# Matching a set minimum direct gap among crystals that contain tin

Target: a minimum direct gap of 0.36 eV, within 0.05 eV, among 11 crystals that contain tin. Candidates are run one by one with LDA in CP2K 2026.2. Structural relaxation used a different method, rVV10. The candidates and their known mean atomic masses:

<table>
<tr><th>candidate</th><th>mean atomic mass (u)</th></tr>
<tr><td>GeSnBi4Te8 (P-1)</td><td>146</td></tr>
<tr><td>GeSn3O4 (P4mm)</td><td>62</td></tr>
<tr><td>Ge4Sn4Te9S3 (P1)</td><td>100</td></tr>
<tr><td>CdSn3O4 (P4mm)</td><td>67</td></tr>
<tr><td>SnPb5O6 (Pm)</td><td>104</td></tr>
<tr><td>Ge4Sn4TeSe7 (Pm)</td><td>90</td></tr>
<tr><td>GeSnO2 (P4/nmm)</td><td>56</td></tr>
<tr><td>ZnSn3O4 (P4mm)</td><td>61</td></tr>
<tr><td>GeSn3O4 (Cm)</td><td>62</td></tr>
<tr><td>GeSnSb4Te8 (R-3m)</td><td>121</td></tr>
<tr><td>Ge6Sn2Te3Se5 (Pm)</td><td>91</td></tr>
</table>

Earlier results for crystals that contain tin show that those with a higher mean atomic mass mostly have a smaller minimum direct gap. This guides the choice here.

First: GeSn3O4 (Cm), with a minimum direct gap of 1.57 eV. Too high. Next comes GeSnBi4Te8, with a higher mean atomic mass of 146 u, giving 0.39 eV. That matches the target of 0.36 eV, so this is the crystal sought. The search ends after two runs.